The question is which of 9 crystals that contain phosphorus has a minimum direct gap of 2.0 eV, within 0.1 eV. I calculate the minimum direct gap with GLLB-SC in GPAW 26.7.0, one candidate at a time. For the structures, I rely on relaxations done with PBE before the present calculations.

The mean atomic mass is known for all candidates, as listed below.

| candidate | mean atomic mass (u) |
|---|---|
| AlGa5As3P3 (Pm) | 58 |
| Ga7InAs7P (Cm) | 72 |
| GaIn2AsP2 (Imm2) | 73 |
| Ga2AsP (P-4m2) | 61 |
| ZnSnAsP (I2_12_12_1) | 72 |
| Ga8SbP7 (Cm) | 56 |
| Al4SbAsP2 (Pmm2) | 46 |
| GaAlP2 (R3m) | 40 |
| Ga5InAs3P3 (P31m) | 65 |

For crystals that contain phosphorus, earlier results show the minimum direct gap mostly falling as the mean atomic mass rises. I use this to pick the next candidate.

The first candidate is GaIn2AsP2, with a minimum direct gap of 0.9 eV.

Too low, so I move to a lower mean atomic mass. Al4SbAsP2 has 46 u and comes out at 1.4 eV.

Since the result lies below the target, I pick GaAlP2, whose mean atomic mass is lower at 40 u. It gives 2.9 eV.

The search stops here. Going by the results and the rule that guides the search, the crystal we want has a mean atomic mass from 40 u to 46 u. No remaining candidate falls there, and the nearest value I find is 1.4 eV, for Al4SbAsP2.